Our target is a minimum optical phonon frequency of 73.4 cm⁻¹ for Sc2InN3 (P-3m1), within 0.7 cm⁻¹. We vary the biaxial strain in the (10-10) plane and calculate each setting with PBEsol in the unnamed plane-wave code. We restrict the search to -2, -1, 0, +1 and +2 %, since the setup allows runs at these settings only.

We start at 0 % and get 78.5 cm⁻¹. Too high so far. To learn which way to go, we add a run at -1 %, which gives 80.2 cm⁻¹. By a linear estimate, the target lies at about +3.0 %. The run at +2 %, the nearest available setting, gives 68.2 cm⁻¹. The last two runs define a straight line that meets the target at roughly +0.7 %. We take +1 %, the nearest available setting, and obtain 73.5 cm⁻¹. The result matches 73.4 cm⁻¹ within the tolerance, and the search stops after four runs.